The aim is to find the share of Si replaced by C at which the volume per atom of Si (diamond) comes to 6.9 Å³, within 0.5 Å³. Calculations with PBE in VASP 6.6.1 are used for this. The runs are restricted to the settings 0, 12.5, 62.5, 87.5 and 100 %. Intermediate values cannot be computed.

The initial run at 12.5 % gives a value of 17.5 Å³.

Too high. With one run only, the direction is unclear, and a second run at 87.5 % is made. It yields 6.9 Å³.

This agrees with the target of 6.9 Å³ within the tolerance. The search stops.